### Exercise: the share of Ca replaced by Sr that gives Ca3AsBr3 (Pm-3m) a chosen mean nearest-neighbour distance

Exercise: at which share of Ca replaced by Sr does the mean nearest-neighbour distance of Ca3AsBr3 (Pm-3m) reach 3.003 Å, within 0.008 Å? Calculations with r2SCAN in VASP 6.6.1 answer this. The search is restricted to 0, 33.3, 66.7 and 100 %, since no other settings can be run.

Start at 66.7 %: the result is 3.053 Å.

One run above the target fixes no direction, so a second is made at 33.3 %, giving 3.008 Å. This lies within the tolerance, so the search ends after two runs.